# Electronic permittivity across crystals that contain oxygen: looking for a match to the target

We looked for a crystal among 15 crystals that contain oxygen whose electronic permittivity is 6.17, within 0.09, calculating one candidate at a time using AM05 in VASP. Previous calculations already provide the band gap for all candidates. They are collected in the table.

| candidate | band gap (eV) |
|---|---|
| BeO (P4_2/mnm) | 7.16 |
| SiO2 (Pa-3) | 4.45 |
| HfGeO4 (I-4m2) | 2.98 |
| SrTiO3 (P4mm) | 1.83 |
| SrCaO2 (P4/mmm) | 3.26 |
| Ca2SiO4 (I4/mmm) | 4.35 |
| BaSrZr2O6 (I-42m) | 3.52 |
| BaZrO3 (I4/mcm) | 3.25 |
| SrSiO3 (cubic perovskite) | 2.90 |
| Li2O (antifluorite) | 4.92 |
| CaO (rock salt) | 3.58 |
| LaGaO3 (R-3c) | 3.71 |
| MgTiO3 (P4mm) | 2.87 |
| Be4S3O (P-43m) | 2.40 |
| BeO (zinc blende) | 6.71 |

Earlier data on crystals that contain oxygen point the way here. Those with a larger band gap mostly show a lower electronic permittivity.

The first candidate is BaZrO3, whose electronic permittivity comes out at 4.92. Since the value is too low, the next candidate should have a smaller band gap. That is SrTiO3, at 1.83 eV, and it yields 6.16. This crystal meets the target of 6.17 and is the one we wanted. The search took two runs.